This search looks for the biaxial strain in the (100) plane that brings the mean nearest-neighbour distance of Ag2W3 (Fmmm) to 2.7379 Å within 0.0010 Å. All runs use EAM in LAMMPS 22 Jul 2025. At present, the calculations can be carried out at -1.2, 0, +1.2 and +2.4 % only.

A first run at 0 % comes out at 2.7401 Å.

So far the result is too high. It is known that stretching a crystal usually moves its atoms apart. Following this, the search moves to -1.2 % and obtains 2.7346 Å. Neither -1.2 % nor 0 % is close enough, although these neighbouring settings give results on either side of 2.7379 Å. Of the two, 0 % is closer, at 2.7401 Å. A linear estimate between them reaches the target at roughly -0.5 %.